# Tuning the work function of TiSi2 (Cmcm) through the thickness of a film with (001) faces

The work function of TiSi2 (Cmcm) should come to 4.50 eV, within 0.01 eV. I searched for the thickness of a film with (001) faces that does this, using PBE in GPAW. The calculations can only be done at 3.6, 5.4, 7.2 and 8.9 Å, so those are the values to pick from.

The first run, at 5.4 Å, gave 4.42 eV. The value was too low. With one point I didn't know the direction, so I tried 7.2 Å. That gave 4.43 eV.

Right direction, not far enough. I moved on to 8.9 Å, and got 4.50 eV. This lies within the tolerance of the target. The search took three runs.

All runs are in the table below, first to last.

```
thickness (Å)  work function (eV)
5.4                          4.42
7.2                          4.43
8.9                          4.50
```